Runs with optB88-vdW in SIESTA search for the share of Zn replaced by Mg that brings the volume per atom of ZnS (zinc blende) to 21.18 Å³, within 0.10 Å³. Runs are possible only at 0, 25, 50, 75 and 100 %.

The first run, at 75 %, gives 22.68 Å³. Too high so far. With a single point the direction is unknown, so 25 % is tried next, giving 21.19 Å³. This lies within the tolerance. Done in two runs.